### Which value of the biaxial strain in its plane gives CdCl2 (single layer) the required band gap

In this exercise we ask at which biaxial strain in its plane the band gap of CdCl2 (single layer) reaches 5.547 eV, within 0.004 eV. We answer it with HSE06 calculations in VASP. All crystal structures were first relaxed with PBEsol, and the calculations were then done on those structures. Only the settings -1, 0, +1 and +2 % are open to us, so we work with these.

The first run, at 0 %, gives 5.525 eV. That is too low. From one run we cannot tell which way to go, so we try +1 % next. It gives 5.500 eV.

A straight line through the last two runs reaches the target at about −0.9 %. The nearest available setting is −1 %, and it gives 5.545 eV. This meets the target of 5.547 eV within the tolerance, which took three runs in all.